**Selecting among crystals of space group P-3m1 by Debye temperature**

Goal: a Debye temperature of 236.9 K, within 10.0 K, among 8 crystals of space group P-3m1. Candidates are calculated singly with PET-MAD-S 1.6 in UPET. Before the search, the volume per atom of each candidate is known from previous calculations, as listed below.

\begin{tabular}{lr}
\hline
candidate & volume per atom (Å³) \\
\hline
ZnSn2Te3 & 29.106 \\
CsRbZrF6 & 18.446 \\
MgAl2AgAu2 & 16.873 \\
Li2LaYCu4P4 & 15.564 \\
Zr2HfN3 & 12.004 \\
RbLi2Au3 & 23.265 \\
HfRu2N3 & 10.154 \\
Mg2CdAg3 & 18.191 \\
\hline
\end{tabular}

The choice of candidate rests on a trend from earlier results for crystals of space group P-3m1. Those with a larger volume per atom mostly show a lower Debye temperature.

Starting with Li2LaYCu4P4, the Debye temperature comes out as 400.8 K.

Too high, so we move to a larger volume per atom. For CsRbZrF6, with 18.446 Å³, the result is 223.6 K.

A straight line through the last two points reaches the target at a volume per atom near 18.230 Å³. Closest among the rest is Mg2CdAg3, with 18.191 Å³, giving 239.8 K.

The match is within the tolerance, so the search over crystals is complete.